One candidate at a time, PBE calculations in CP2K are used to find which of 12 crystals of space group Cm reaches a band gap of 0.5 eV, to within 0.1 eV.

Values of formation energy for the candidates are known from earlier calculations and are given in the following table.

\begin{tabular}{lr}
\hline
candidate & formation energy (eV/atom) \\
\hline
Al2In3As4P & -0.350 \\
Ti4Ni2WMoSi8 & -0.421 \\
FeNiB & -0.240 \\
Si8GeSn2C5 & 0.469 \\
Na2Pt4Se3S3 & -0.603 \\
Sn5Sb & 0.075 \\
HfCdO3 & -2.469 \\
ScAlIn2N4 & -0.673 \\
Al2Ga3Sb4As & -0.204 \\
NaLaZr2O6 & -3.150 \\
TiSiAs2O & -0.893 \\
AlGa4P4N & -0.398 \\
\hline
\end{tabular}

For crystals of space group Cm, a higher formation energy has mostly been found together with a smaller band gap in earlier results. The next candidate was selected on this basis.

First run, Na2Pt4Se3S3: band gap 0.9 eV.

To bring the value down, Al2Ga3Sb4As is calculated (formation energy -0.204 eV/atom, higher): 0.3 eV.

A straight line through the last two results puts the target at a formation energy of about -0.337 eV/atom. Of those left, Al2In3As4P comes nearest (-0.350 eV/atom) and gives 0.5 eV.

The crystal sought is therefore this one. No further candidates were examined.